The aim is to find the pressure for which ZnCu2GeSe4 (I-42m) has a minimum direct gap of 0.80 eV, with a tolerance of 0.01 eV. Each run is a calculation with HSEsol in VASP 6.6.1. Before these calculations, all structures had been relaxed with r2SCAN. Results can be looked up for the settings 0, 0.5, 1 and 2 GPa, but not for any intermediate setting.

We start at 0 GPa, which gives 0.75 eV.

With the first run at the edge of the range and its value too low, there is just one direction left. We continue with 0.5 GPa and obtain 0.78 eV.

Drawing a straight line through the last two results, we expect the target at about 0.83 GPa. The run at 1 GPa, the nearest setting we can use, gives 0.80 eV.

The result lies within the tolerance, and no further runs are needed.